Search over pressure for a target change in volume per atom in TlBiS2 (R-3m)

Using PET-OMAD-S in UPET, we searched for the pressure that brings the change in volume per atom of TlBiS2 (R-3m) to −3.16 %, with a tolerance of 0.20 %. Only the settings 0.5, 1, 1.5 and 2 GPa were available for runs, and no values between them have been computed.

The search opened with a run at 0.5 GPa, which gave −1.13 %. After the first run, made at an extreme of the range, came out too high, the direction of the search was fixed, and the following run at 1 GPa produced −2.19 %.

Following a straight line through the previous two results, we expected to meet the target at about 1.46 GPa. The closest available setting, 1.5 GPa, gave −3.18 %. Since this is within the tolerance, the search was complete.